This search concerns YScN2 (C2): which biaxial strain in the (010) plane brings its density to 5.169 g/cm³, within 0.020 g/cm³? Each run is a calculation with r2SCAN in VASP. Calculations are possible at -2, -1, 0, +1 and +2 % and at no other settings.

The initial run at 0 % gives a value of 5.131 g/cm³. As stretching a crystal usually lowers its density, and the present result is too low, the setting −1 % lies on the appropriate side. Its run gives 5.209 g/cm³. Result: no setting found. The target (5.169 g/cm³) lies between the values from −1 % and 0 %, two neighbouring settings, and both miss the tolerance. The closest value is 5.131 g/cm³, from 0 %. A linear estimate between them gives about −0.5 %.